It is asked at which pressure the mean nearest-neighbour distance of TaVCo6 (P-6m2) reaches 2.442 Å, within 0.002 Å. The question is answered by calculations with SevenNet-l3i5 in SevenNet. The settings open to calculation are restricted to 0, 4, 8 and 12 GPa.

A first calculation is made at 0 GPa, giving 2.477 Å. The value obtained so far is too high. Since pressure usually brings the atoms closer together, the next run is made at 4 GPa, which gives 2.465 Å. If the last two runs are joined by a straight line, the target is reached at about 11.7 GPa. The nearest setting that can be used is 12 GPa, where the value is 2.443 Å. With this result the target of 2.442 Å is reached within the tolerance, and the search is ended.